FeNiPt (P3m1): adjusting biaxial strain in the (0001) plane to reach a chosen volume per atom

This section searches for the biaxial strain in the (0001) plane that brings the volume per atom of FeNiPt (P3m1) to 11.986 Å³, within 0.030 Å³. All runs use EAM in LAMMPS 22 Jul 2025. We can only run the calculations at -2, -1, 0, +1 and +2 %.

We begin with a run at 0 %, which gives 12.134 Å³. The current value is too high, and stretching a crystal usually gives it more volume. The next setting is therefore -1 %. It returns 11.990 Å³. This meets the target of 11.986 Å³ within the tolerance, and the search finishes after two runs.